Locating the biaxial strain in the (010) plane at which Mo2SeS3 (Pmn2_1) attains a given band gap

We sought the biaxial strain in the (010) plane at which the band gap of Mo2SeS3 (Pmn2_1) reaches 0.583 eV to within 0.030 eV, using PBE+D3(BJ) calculations in VASP 6.6.1. Runs are available at -3, -1.5, 0, +1.5 and +3 % and at no other settings.

We began at 0 %, which yielded 0.766 eV.

The value is too high, and one point alone does not indicate the direction of the trend. A second run at −3 % gave 0.860 eV.

The last step moved in the wrong direction, so the next calculation was made on the other side, at +3 %. It gave 0.302 eV.

The target is enclosed by the results at 0 % and +3 %. The intermediate setting +1.5 % was therefore calculated and returned 0.564 eV.

The result is within the tolerance, and no further runs were needed. In total the search took four runs.

Interpolating between the runs, exactly 0.583 eV would be reached at about +1.36 %.